The target is a mean nearest-neighbour distance of 2.4522 Å for SiGe3 (P3m1), to within 0.0010 Å. Runs with PBEsol in GPAW at different values of the biaxial strain in the (0001) plane are used to locate it. The available settings for this search are 0, +1, +2 and +3 %, so the answer has to be taken from these alone.

At +1 %, the starting point, the result is 2.4342 Å. Because stretching a crystal usually moves its atoms apart, a result that is too low tells us which side of the range to try next. We therefore choose +2 % and obtain 2.4443 Å.

From a straight line through the latest two values, the target falls at roughly +2.8 %. Running the nearest setting, +3 %, gives 2.4525 Å. This is within the tolerance, and the search ends with three runs in total.